# Matching a required electron affinity within a set of films that contain silver

Using r2SCAN in VASP, the electron affinity is calculated for one candidate after another, in order to find which of 14 films that contain silver reaches 3.42 eV within 0.06 eV. The geometries used here come from a relaxation carried out beforehand with PBEsol. The band gap of each candidate is known from earlier calculations and is listed below.

| candidate | crystal structure | film | band gap (eV) |
|---|---|---|---|
| AgF(001) | rock salt | 7.3 Å | 0.355 |
| AgInTe2(11-20) | P3m1 | 9.1 Å | 1.190 |
| Li9AgO5(311) | – | 14 Å, Ag at the surface | 1.259 |
| AgBr(11-20) | wurtzite | 8.7 Å | 2.090 |
| NaCo2AgO4(010) | C2/m | 5.7 Å | 0.692 |
| Cs2AgAuCl4(001) | – | 11 Å, Au at the surface | 1.983 |
| CoAgO2(11-20) | R-3m | 5.7 Å | 0.505 |
| Ag2GeS3(100) | Cmc2_1 | 17.5 Å | 1.254 |
| CsAgCl2(001) | – | 11 Å, Ag at the surface | 3.339 |
| InAgSe2(100) | P4/nmm | 7.9 Å | 0.178 |
| AlAgSeS(010) | Cc | 8.2 Å | 2.237 |
| Ag2O(111) | – | 11 Å, O at the surface | 0.608 |
| TaAgO3(11-20) | R-3c | 5.5 Å | 2.589 |
| BaAlAgH6(110) | F-43m | 10.8 Å | 1.014 |

Among films that contain silver, the electron affinity has in earlier results mostly fallen as the band gap rises, and the search is guided accordingly. Starting with CoAgO2(11-20), the calculated electron affinity is 4.28 eV. Since the value is too high, a candidate with a larger band gap is chosen, namely Li9AgO5(311) (1.259 eV). The calculation gives 3.45 eV. This crystal therefore satisfies the condition, and the search ends after two runs.